## The density of La (hcp) as a function of biaxial strain in the (0001) plane

We look for the biaxial strain in the (0001) plane that brings the density of La (hcp) to 5.681 g/cm³, to within 0.010 g/cm³, calculating with BLYP in SIESTA. The settings available for the runs were -0.8, 0, +0.8 and +1.6 %, and no others.

We start at 0 %, which gives 5.713 g/cm³.

The value so far is too high. Since stretching a crystal usually lowers its density, the next setting should lie on the side that corrects this, so we try +1.6 %, which gives 5.591 g/cm³.

The target lies between the results at 0 % and +1.6 %, so we try +0.8 %, which lies between them. It gives 5.651 g/cm³.

The search ends without a match. The target of 5.681 g/cm³ falls between the results for the neighbouring settings 0 % and +0.8 %, but both miss it by more than the tolerance. Of the two, +0.8 % comes closest with 5.651 g/cm³, and a straight line between them meets the target at about +0.41 %.